Candidates from a set of 9 crystals that contain indium are calculated one at a time with PET-OMat-S in UPET, until one shows a mean nearest-neighbour distance of 2.6731 Å within 0.0300 Å.

For every candidate, the mean atomic mass is already known and appears in the following table.

```
candidate       structure  mean atomic mass (u)
InCu2         cubic Laves                  80.6
YIn4N5             I4/mmm                  61.8
InAu2PdSn            P3m1                 146.8
AlGa4InAs3P3           P1                  61.5
InNi2Sb            Pmn2_1                  88.5
InAgSeS              P3m1                  83.4
GaInN2              P-3m1                  53.1
GaIn4Sb2As3           R3m                  99.7
YAl2InN4             P3m1                  39.2
```

Among crystals that contain indium, a higher mean atomic mass mostly goes with a larger mean nearest-neighbour distance in earlier results. We use this trend to choose the next candidate. A first calculation for InNi2Sb gives 2.5651 Å. Being below the target, this points to a crystal with a higher mean atomic mass, and GaIn4Sb2As3, at 99.7 u, yields 2.6735 Å. With this result, the search finds the crystal that matches the target of 2.6731 Å.